Finding a crystal with a chosen maximum gap near the Fermi level among silicon-doped crystals

Search over 10 silicon-doped crystals for a maximum gap near the Fermi level of 0.933 eV, within 0.080 eV. One PBEsol calculation per candidate, run in the unnamed code.

The table lists the distance to the site's neighbours of each candidate, taken from earlier calculations.

| candidate | crystal structure | defect | mean distance to neighbours (Å) |
|---|---|---|---|
| Na7Al3O8 | P-1 | Si-doped, cell of 36 atoms | 1.66 |
| SrN6 | Fddd | Si-doped, cell of 42 atoms | 1.66 |
| AlBN2 | Pmc2_1 | Si-doped, cell of 64 atoms | 1.80 |
| Mg2TiGeO6 | R3 | Si-doped, cell of 40 atoms | 1.82 |
| MgAlInO4 | R3m | Si-doped, cell of 28 atoms | 1.77 |
| GaInP2 | P-4m2 | Si-doped, cell of 32 atoms | 2.29 |
| Al2Ga4P5N | C2 | Si-doped, cell of 36 atoms | 1.83 |
| WO3 | P4/nmm | Si-doped, cell of 32 atoms | 1.77 |
| Ga4As3P | Amm2 | Si-doped, −1.5% biaxial strain in the (001) plane, cell of 32 atoms | 2.37 |
| TaNbAl2N4O2 | P1 | Si-doped, cell of 30 atoms | 2.48 |

Among silicon-doped crystals, a larger distance to the site's neighbours has mostly gone with a smaller maximum gap near the Fermi level in earlier results. The search uses this to pick candidates.

First candidate: Si-doped MgAlInO4, maximum gap near the Fermi level 2.402 eV.

Too high, so a crystal with a larger distance to the site's neighbours is next: Si-doped GaInP2 (distance to the site's neighbours 2.29 Å). It gives 0.960 eV.

The result is close enough to 0.933 eV, and the search ends with this crystal.